Finding the biaxial strain in the (0001) plane at which TaB2 (P6/mmm) has a desired density

The aim was to find the biaxial strain in the (0001) plane at which TaB2 (P6/mmm) attained a density of 12.04 g/cm³ within 0.01 g/cm³. Calculations were performed with PBE in VASP 6.6.1. Only the settings -0.75, 0, +0.75 and +1.5 % were available for the calculations.

A first calculation was performed at 0 % and yielded 12.14 g/cm³. It is known that stretching a crystal usually lowers its density. As the current value was too high, +1.5 % was tried next and yielded 11.95 g/cm³. A straight line through the last two runs reached the target at about +0.79 %. The nearest available setting, +0.75 %, gave 12.04 g/cm³. The result was accordingly accepted as matching the target of 12.04 g/cm³, and the search was stopped.